The goal was to identify which of 10 sheets that contain selenium has a minimum direct gap of 0.71 eV to within 0.06 eV. For this purpose, the minimum direct gap was calculated with r2SCAN+D3(BJ) in GPAW, one candidate after another. The table below lists the mean nearest-neighbour distance of each candidate, as known from earlier calculations.

\begin{tabular}{lrr}
\hline
candidate & form & mean nearest-neighbour distance (Å) \\
\hline
HgSnSe2 & single layer & 2.68 \\
W2Se3S & single layer & 2.47 \\
MoSe2 & 2 layers & 2.53 \\
Ga2In2Se3S & single layer & 2.51 \\
HfSeS & parallel, Se over Hf & 2.58 \\
GaInTeSe & turned 180°, Te over In & 2.63 \\
GaInSe2 & parallel, Se over Ga & 2.55 \\
HfSe2 & 2 layers & 2.67 \\
BiSbSe3 & turned 180°, Se over a deeper Se & 2.85 \\
Al2SeS & parallel, Se over Al & 2.38 \\
\hline
\end{tabular}

The choice of candidates was guided by earlier results for sheets that contain selenium, in which a larger mean nearest-neighbour distance mostly goes together with a smaller minimum direct gap.

The search started with GaInTeSe, whose minimum direct gap comes out as 1.54 eV.

This is above the target, so we turned to a crystal with a larger mean nearest-neighbour distance, namely BiSbSe3 (2.85 Å), which gives 0.71 eV.

This candidate is accordingly the crystal in question, which brought the search to an end.